# Which share of Na replaced by Li gives NaBr (rock salt) the wanted density

Here I determine the share of Na replaced by Li at which NaBr (rock salt) reaches a density of 3.48 g/cm³, within 0.02 g/cm³, by calculation with PET-OMAD-S in UPET 0.3.1. I can only carry out calculations at 0, 25, 50, 75 and 100 % and at no other setting.

The first run, at 100 %, gives 3.64 g/cm³.

Starting from the extreme setting gave a value that is too high, so I move inward to 50 %. The result is 3.39 g/cm³.

A straight line through the last two runs reaches the target at about 68 %. The nearest available setting is 75 %, which gives 3.49 g/cm³.

That is close enough to the target of 3.48 g/cm³, and I stop.